Calculations with PBE+D3(BJ) in CP2K are used to find the biaxial strain in the (0001) plane at which AlSb (wurtzite) has an in-plane stress of 1.68 GPa, to within 0.20 GPa. No settings other than -1.5, -0.75, +0.75 and +1.5 % were considered in the runs.

The search is started at -0.75 %, which gives -0.93 GPa. So far the value is too low. +1.5 % is tried next, since more stretching needs more tensile stress. It gives 1.73 GPa. The target of 1.68 GPa is met within the tolerance, and the search is stopped. Interpolation between the runs places exactly 1.68 GPa at about +1.458 %.